I looked for the pressure at which the lattice parameter b of WMo3Se2S6 (Cm) comes to 3.174 Å, within 0.002 Å, using r2SCAN+D3(BJ) in GPAW. Runs are possible only at 0, 1.5, 3 and 6 GPa.

The first run, at 0 GPa, gives 3.201 Å.

The value so far is too high. Since pressure usually shortens the lattice parameters, the next run was 3 GPa, which gave 3.175 Å. This meets the target of 3.174 Å within the tolerance, and the search stops after two runs.